This search looks for a crystal with a maximum zone-centre phonon frequency without LO shift of 243 cm⁻¹, within 20 cm⁻¹, among 12 crystals of two elements. The maximum zone-centre phonon frequency without LO shift is calculated with PBE in VASP, one candidate at a time. The following table lists the bulk modulus of each candidate. These values come from earlier calculations.

| candidate | structure | bulk modulus (GPa) |
|---|---|---|
| GeSn | Pmma | 44 |
| MgTe | zinc blende | 34 |
| ZrO2 | I4_1/amd | 173 |
| SrAu2 | P6/mmm | 52 |
| ZrZn3 | Cu3Au type | 96 |
| FeCo4 | I4/mmm | 201 |
| HfO2 | P4_2/nmc | 180 |
| Ti3Mo | Fm-3m | 135 |
| GaNi3 | Cu3Au type | 179 |
| ScN | P6_3/mmc | 161 |
| LiBr | rock salt | 26 |
| BN | zinc blende | 374 |

For crystals of two elements, earlier results show a trend. Where the bulk modulus is higher, the maximum zone-centre phonon frequency without LO shift is mostly higher. The choice of candidates follows this trend.

Candidate one is GeSn. It yields 220 cm⁻¹. The result lies below the target. The search moves to a higher bulk modulus. The next candidate is SrAu2, with 52 GPa. It yields 115 cm⁻¹. The rule of thumb fails for SrAu2, whose result moved away from the target. This shows that the bulk modulus does not explain everything. The search proceeds. Since the value is too low, the next crystal needs a higher bulk modulus. ZrZn3 has a bulk modulus of 96 GPa. Its calculated value is 211 cm⁻¹. A linear estimate from the last two results points to a bulk modulus of about 111 GPa. The closest remaining candidate is Ti3Mo, with 135 GPa. Its result is 240 cm⁻¹. The sought crystal has been found. No further candidates are checked.